We're looking among 12 crystals that contain tungsten for one with a formation energy of −0.9570 eV/atom, to within 0.0800 eV/atom. We work through them one by one, using r2SCAN+rVV10 in VASP.

For guidance, this is the known mean atomic mass of each candidate:

```
candidate	structure	mean atomic mass (u)
In8WSe6S	P3m1	100.52
WO3	P4/nmm	57.96
NbWSe2S2	Pm	83.13
WSe2	P6_3/mmc	113.93
TaNb2WC2	P3m1	95.77
WMoO6	Pmn2_1	46.97
WMo3S8	Pmm2	60.68
WTeSe	P-3m1	130.14
Re3WTe7S	Pm	138.98
NbW3Te8	Pmm2	138.77
Nb3WTe7S	Pm	115.65
NbWTe4	Cm	131.19
```

In crystals that contain tungsten, the trend from earlier results is that the formation energy is mostly higher where the mean atomic mass is higher. We'll let that guide the choice.

Starting with Re3WTe7S, the result is −0.0700 eV/atom.

Since the result is above the target, we pick In8WSe6S with its lower mean atomic mass of 100.52 u. That gives −0.3292 eV/atom.

Too high. Next is NbWSe2S2, whose mean atomic mass is lower at 83.13 u, and it gives −0.9437 eV/atom.

This crystal fits, and the search ends after three runs.